At which biaxial strain in the (001) plane does the static permittivity of CsLiH4SO5 (Cm) reach 6.15, within 0.06? To answer this, calculations with PBE in VASP 6.6.1 are run at several settings. Runs can be made at -3, -1.5, 0, +1.5 and +3 %, but not at values in between or beyond these.

The first run, at 0 %, gives 6.37. So far the value is above the target. To learn which way to go, we make a second run at +1.5 %, and it returns 6.73. From the last two points, a straight line hits the target at about −0.9 %. Running at −1.5 %, as close as the settings allow, yields 6.15. That is within the tolerance around the target of 6.15, which brings the search to an end.